The task is to find the biaxial strain in the (010) plane at which Sc2Ti2O7 (C2/m) has a mean nearest-neighbour distance of 1.8792 Å, within 0.0004 Å. For this, calculations are made with r2SCAN in VASP 6.6.1. It should be kept in mind that runs are possible at -0.75, 0, +0.75 and +1.5 % and at no other settings.

The first run is made at 0 %, and a value of 1.8762 Å is obtained.

So far the result is too low. It is known that stretching a crystal usually moves its atoms apart. Accordingly, +0.75 % is tried next, and 1.8791 Å is obtained. The required accuracy has been reached, and the search is finished with two runs.